Among 10 films that contain arsenic, we look for an ionisation energy of 5.545 eV within 0.050 eV, computing each candidate with HSE06@PBE in GPAW. The crystal structures stem from an earlier relaxation with r2SCAN.

Before the search starts, we list the band gap of each candidate from earlier calculations.

| candidate | crystal structure | film | band gap (eV) |
|---|---|---|---|
| Al2AsP(110) | Pmn2_1 | 13.6 Å | 2.327 |
| BaCd2As2(10-11) | P-3m1 | 13.9 Å | 0.919 |
| GaAlAs2(100) | Pmn2_1 | 12.2 Å | 1.622 |
| Ga2InAs2P(100) | Imm2 | 4.1 Å | 2.378 |
| Al2B3As5(100) | C2 | 16.5 Å | 1.473 |
| Tl3AsSe2S(010) | Cm | 14.4 Å | 1.609 |
| YAsO4(001) | I4_1/a | 5.6 Å | 5.810 |
| Al3Ga3Sb2As4(010) | Cm | 18.8 Å | 1.166 |
| Al4AsP3(010) | Cm | 7.9 Å | 2.092 |
| Al4SbAs3(010) | Cm | 8.2 Å | 1.679 |

Earlier results for films that contain arsenic show that those with a larger band gap mostly have a higher ionisation energy. This guides the choice of the next candidate.

1. We begin with Al2B3As5(100) and find 4.921 eV.
2. To raise the result, we pick Al2AsP(110), whose band gap is larger at 2.327 eV. The calculation gives 5.900 eV.
3. The last two results define a line that meets the target at a band gap of roughly 2.017 eV. We choose Al4AsP3(010), with 2.092 eV, and get 6.092 eV.
4. The rule of thumb fails for Al4AsP3(010), so more than the band gap matters here. We go on with the search. To lower the result, we pick Tl3AsSe2S(010), whose band gap is smaller at 1.609 eV. The calculation gives 5.034 eV.
5. Drawing a straight line through the last two results, we expect the target at a band gap of about 1.842 eV. The nearest candidate left is Al4SbAs3(010) (1.679 eV), which yields 5.578 eV.

The value meets the target of 5.545 eV within the tolerance, so this crystal is the one we want.